For ZrHfO4 (I4_1/a), which biaxial strain in the (001) plane brings the static permittivity to 65, within 2? We calculate it with PBEsol, using VASP. Only -1, -0.5, 0, +0.5 and +1 % are possible settings for a run here.

We start at 0 % and get 55. Too low, and with a single point the direction is unclear. A second run at -0.5 % gives 48. Drawing a line through the last two points puts the target near +0.71 %. We take +0.5 %, the closest option, and get 65. That is within the tolerance, so the search stops here.